Among 9 films that contain nitrogen, we look for one whose electron affinity comes to 2.3 eV, allowing 0.1 eV either way. We calculate the electron affinity with PBEsol in the unnamed code, one crystal at a time.

The table below lists the band gap of each candidate, known from earlier calculations.

```json
[
  {"candidate": "Li4HN(110)", "crystal structure": "I4_1/a", "film": "5.1 Å", "band gap (eV)": 1.631},
  {"candidate": "Al4As3N(10-10)", "crystal structure": "–", "film": "14 Å, N at the surface", "band gap (eV)": 0.911},
  {"candidate": "MgCd3Ge4N8(010)", "crystal structure": "–", "film": "14 Å, Mg at the surface", "band gap (eV)": 1.092},
  {"candidate": "NaPN2(110)", "crystal structure": "I-42d", "film": "10.5 Å", "band gap (eV)": 2.946},
  {"candidate": "ScAlN2(010)", "crystal structure": "Pna2_1", "film": "3.4 Å", "band gap (eV)": 2.010},
  {"candidate": "Sc3AlN4(010)", "crystal structure": "C2/m", "film": "7.7 Å", "band gap (eV)": 0.571},
  {"candidate": "YSc4GaN6(110)", "crystal structure": "–", "film": "9 Å, Ga at the surface", "band gap (eV)": 0.318},
  {"candidate": "Al3GaP2N2(11-20)", "crystal structure": "P3m1", "film": "3.5 Å", "band gap (eV)": 2.568},
  {"candidate": "AlGa3In2N6(10-10)", "crystal structure": "P31m", "film": "4.9 Å", "band gap (eV)": 0.735}
]
```

Among films that contain nitrogen, a larger band gap mostly goes together with a smaller electron affinity, as earlier results show. This gives us a useful hint for choosing the next candidate.

First we take YSc4GaN6(110), for which the electron affinity is 4.1 eV. To bring the value down, a crystal with a larger band gap is needed. ScAlN2(010), with a band gap of 2.010 eV, gives 2.3 eV. That is within the tolerance, which means we have found the crystal we wanted.